**A worked search through crystals of three elements for a given band gap**

The question is which of 17 crystals of three elements has a band gap of 0.80 eV, within 0.20 eV. It is answered by calculating the band gap of the candidates one by one, with HSE06@PBE in GPAW. The crystal structures used here had been relaxed beforehand with a different method, LDA.

The following table lists the mean atomic mass of each candidate, which is already known.

```
candidate        mean atomic mass (u)
Ga3AlN4 (Cm)                    36.52
Si3GeO8 (R3m)                   23.74
Li2HfO3 (C2/m)                  40.06
MgZnO2 (Imma)                   30.42
GaSbO4 (P3_121)                 42.58
NaIO4 (I4_1/a)                  35.65
ZnCdF4 (Cmmm)                   42.30
KNO3 (Pmmn)                     20.22
CaMg3O8 (R-3)                   20.08
Rb2PdTe2 (Immm)                106.51
WSb2O6 (Aea2)                   58.15
GaInTe3 (Cm)                   113.47
Cd8Se7S (Pm)                    92.76
Ga3InO6 (R3)                    42.00
Ga2AsP (F-43m)                  61.34
MgBe2P2 (P-3m1)                 20.86
BaCO3 (Pnma)                    39.47
```

The choice of candidates can be guided by earlier results for crystals of three elements. In those, the band gap was mostly smaller when the mean atomic mass was higher.

The search is started with Ga2AsP. Its band gap comes out as 1.92 eV.

This result is too high, so a crystal with a higher mean atomic mass is chosen next: Cd8Se7S, whose mean atomic mass is 92.76 u. It gives 1.57 eV.

The value is too high. The next candidate is therefore Rb2PdTe2, whose mean atomic mass of 106.51 u is higher, and 0.92 eV is found for it.

The crystal that was sought has thus been found.